Finding the biaxial strain in the (0001) plane that gives Al5InN6 (P31m) a chosen mean nearest-neighbour distance

Which biaxial strain in the (0001) plane gives Al5InN6 (P31m) a mean nearest-neighbour distance of 1.9032 Å, within 0.0020 Å? Calculations with PBEsol+D3(BJ), carried out in VASP, settle this. The accessible settings are limited to -3, -1.5, 0, +1.5 and +3 %.

A first run at 0 % gives 1.8971 Å. The value so far is too low. It is known that stretching a crystal usually moves its atoms apart. The next run therefore uses +3 %, which gives 1.9193 Å.

A straight line through the last two runs reaches the target at about +0.8 %. The nearest available setting is +1.5 %, which gives 1.9083 Å. The search ends without a setting inside the tolerance. The target of 1.9032 Å falls between the results for the adjacent settings 0 % and +1.5 %. The better of these is +1.5 %, which gives 1.9083 Å. Interpolating linearly between them gives roughly +0.8 %.

The table below lists all runs described above. They appear in the order in which they were made.

| strain (%) | mean nearest-neighbour distance (Å) |
|---|---|
| 0 | 1.8971 |
| 3 | 1.9193 |
| 1.5 | 1.9083 |